At which share of Te replaced by S does the density of SiSbTe3 (R-3) reach 4.92 g/cm³, within 0.10 g/cm³? We answer this with calculations using rev-vdW-DF2 in VASP 6.6.1. The available settings are 0, 33.3, 50, 83.3 and 100 %, and runs can only be done at these values.

At 50 %, the first calculation gives 4.60 g/cm³. Too low. To see which way the value moves, we need a second run, this time at 0 %. It gives 5.50 g/cm³.

Following a straight line through the last two runs, the target should be at about 32 %. So we try 33.3 %, the nearest available setting, and get 4.92 g/cm³. This result is within the tolerance, and we are done after three runs.